# Finding the biaxial strain in the (100) plane that gives Cu3Ag3Pt (Cmcm) a target volume per atom

This search asks at which biaxial strain in the (100) plane the volume per atom of Cu3Ag3Pt (Cmcm) reaches 14.45 Å³, within 0.01 Å³. EAM calculations in LAMMPS 22 Jul 2025 answer it. The data set contains runs at -0.5, 0, +0.5 and +1 % only.

The search begins at 0 %, which gives 14.34 Å³.
So far the result is too low. Because stretching a crystal usually gives it more volume, the next run uses +1 % and obtains 14.45 Å³.
This value falls within the tolerance of the target, so the search ends here after two runs.